## Finding the pressure that gives GaAlP2 (P3m1) the lattice parameter a I want

The aim is to locate the pressure for which the lattice parameter a of GaAlP2 (P3m1) comes to 3.75 Å within 0.01 Å, using r2SCAN in GPAW 26.7.0. The calculations can only be done at 0, 5, 10 and 20 GPa, not at values in between.

Starting at 0 GPa, the calculation yields 3.87 Å. At this point the result is too high. We know that pressure usually shortens the lattice parameters, so the search moves to 10 GPa, and that run gives 3.75 Å. That falls within the tolerance, so no further runs are needed.